# Strain along [100] under uniaxial stress as a control on the mean nearest-neighbour distance of TiAl (P4/nmm)

At which strain along [100] under uniaxial stress does the mean nearest-neighbour distance of TiAl (P4/nmm) reach 2.809 Å, within 0.002 Å? I answer this question with calculations using PBEsol in GPAW. The available data are limited to the settings -1.5, -1, -0.5 and 0 %.

The run at −0.5 %, with which I began, gives 2.795 Å. The search has so far produced a value that is too low. As stretching a crystal usually moves its atoms apart, the setting to try next is 0 %. Its result is 2.808 Å. That is close enough to 2.809 Å, and the search is complete.